Calculations with PET-OMat-S in UPET are used to find at which biaxial strain in the (0001) plane the in-plane stress of KSbN2O8 (R-3) equals −2.052 GPa, within 0.400 GPa. Calculations are available only at -3, -1.5, +1.5 and +3 %.

The first run, at +1.5 %, gives 1.727 GPa.

So far the value is too high. It is known that more stretching needs more tensile stress, and this points to −1.5 % as the next setting. The calculation there gives −2.094 GPa.

The result is within the tolerance, and with that the search is complete after two runs.